At which strain along [001] under uniaxial stress does the band gap of AlInP2 (P-4m2) come to 2.535 eV, within 0.010 eV? Calculations with GLLB-SC, run in GPAW, are used to find out. The geometries come from an earlier relaxation with PBEsol. Calculations are available only at 0, +0.8, +1.6 and +2.4 %.

The search begins at 0 %, which gives 2.669 eV. With the first result too high at an end of the range, only one side of the settings was left to try. Setting +1.6 % came next and yielded 2.539 eV. This lies within the tolerance, so the search ends here.